We are given 9 crystals that contain molybdenum. We look for one whose shear modulus equals 114 GPa to within 5 GPa. Each candidate is calculated separately with PET-OMAD-S in UPET 0.3.1. Earlier calculations provide one number per candidate, the volume per atom. The table shows them.

| candidate | structure | volume per atom (Å³) |
|---|---|---|
| MoPN3 | Amm2 | 13.3 |
| Ta2MoS8 | Cmmm | 24.7 |
| ScTi6Mo | P-6m2 | 17.0 |
| NaMoSO | R3m | 13.3 |
| ZrMoN2 | R-3m | 10.7 |
| WMo3 | Fm-3m | 15.4 |
| TaMo2 | I4/mmm | 16.0 |
| Ti5Mo2C3N4 | Imm2 | 9.6 |
| MoSiO4 | Cmmm | 9.3 |

Earlier results give us a guide for crystals that contain molybdenum. In them, the volume per atom and the shear modulus mostly move in opposite directions. So a larger volume per atom points to a lower shear modulus.

First we take NaMoSO. Its shear modulus is 50 GPa. The last result lies below the target. We pick MoSiO4, since its volume per atom of 9.3 Å³ is smaller. Its result is 159 GPa. The linear estimate gives a volume per atom of 11.0 Å³. The best match left is ZrMoN2, at 10.7 Å³. The calculation gives 83 GPa. A straight line through the last two results puts the target at a volume per atom of about 10.1 Å³. Of the remaining crystals, Ti5Mo2C3N4 comes nearest, with 9.6 Å³. It gives 156 GPa. Step one is to fix the range. By the search rule and the results so far, the volume per atom of the wanted crystal lies between 9.6 Å³ and 10.7 Å³. Step two is to compare the untried candidates with this range. No candidate falls within it. The closest result stays with ZrMoN2, at 83 GPa.